Using HSE06 in PySCF, we calculate the minimum direct gap of 9 crystals of space group R-3m one by one until one comes within 0.100 eV of 0.743 eV. The crystal structures had been relaxed with PBEsol before these calculations. We already have the mean atomic mass for each candidate, so we list it here:

| candidate | mean atomic mass (u) |
|---|---|
| TlBiS2 | 119.4 |
| GeSnTe2 | 111.6 |
| Pb2SeS | 131.4 |
| CsLaS2 | 84.0 |
| CsLaCl4 | 68.9 |
| CsBiSe2 | 125.0 |
| KLaS2 | 60.5 |
| RbLaS2 | 72.1 |
| SnPbTe2 | 145.3 |

To choose among the candidates, we lean on earlier results for crystals of space group R-3m. In those, a higher mean atomic mass mostly came with a smaller minimum direct gap. First up is CsLaS2, with a minimum direct gap of 3.468 eV. That is too high, so we pick a crystal with a higher mean atomic mass next: CsBiSe2, whose mean atomic mass is 125.0 u. It gives 2.026 eV. Too high, so the next candidate should have a higher mean atomic mass. We take SnPbTe2 (145.3 u) and get 0.613 eV. The result is below the target, so we move to a lower mean atomic mass and try Pb2SeS, at 131.4 u. It gives 0.748 eV. This is close enough to the target of 0.743 eV, so the search ends with this crystal after four runs.